The question for SiC (zinc blende) is at which biaxial strain in the (110) plane its volume per atom reaches 10.895 Å³, within 0.040 Å³. I am answering it with EDIP calculations in LAMMPS. I have set up calculations at 0, +1.5, +3 and +4.5 % only. Settings between these values are not possible.

I started at 0 %, which gives 10.377 Å³.

The value so far was too low. Since stretching a crystal usually gives it more volume, I moved to +1.5 %, on the side this points to, and obtained 10.603 Å³.

The linear estimate from the last two runs is about +3.4 %. At +3 %, the nearest setting I can use, the result is 10.821 Å³.

The change was in the right direction but too small. At +4.5 %, further along, the result is 11.017 Å³.

The search stops here without success. Between the neighbouring settings +3 % and +4.5 %, the result passes the target of 10.895 Å³, but neither of them comes within the tolerance. Of the two, +3 % is closer, giving 10.821 Å³. Linear interpolation between their results puts the target at about +3.6 %.